**Finding a given maximum zone-centre phonon frequency without LO shift among crystals that contain oxygen**

Goal: a maximum zone-centre phonon frequency without LO shift of 497.39 cm⁻¹, within 20.00 cm⁻¹, among 12 crystals that contain oxygen. Method MACE-MPA-0+D3(BJ), program MACE, one crystal per run. Known values of mean nearest-neighbour distance from previous calculations, per candidate:

| candidate | mean nearest-neighbour distance (Å) |
|---|---|
| LaYO3 (P3m1) | 2.3298 |
| Sr3ZnO4 (Pm-3m) | 2.4998 |
| Sr2HfGeO6 (Fm-3m) | 2.0984 |
| HfIn2GeO7 (Cm) | 1.8978 |
| KLiNb2O6 (R3) | 1.9970 |
| MgPbO2 (Amm2) | 2.1651 |
| NbCuSe2O7 (Cmcm) | 1.8209 |
| Ba3HfTi2O9 (Amm2) | 2.1104 |
| Mg2ZrGeO6 (Pmm2) | 1.9080 |
| SrCaZr2O6 (P4/mmm) | 2.2454 |
| La2ZnPbO6 (P4/mmm) | 2.1631 |
| Li2MgO2 (P-3m1) | 1.9670 |

Earlier results for crystals that contain oxygen show that a larger mean nearest-neighbour distance mostly goes with a lower maximum zone-centre phonon frequency without LO shift. This guides the choice of candidates here. First candidate: Mg2ZrGeO6. Maximum zone-centre phonon frequency without LO shift: 738.09 cm⁻¹. Too high, so the search moves to a larger mean nearest-neighbour distance. MgPbO2, with 2.1651 Å, gives 494.54 cm⁻¹. This crystal fits. No further candidates checked.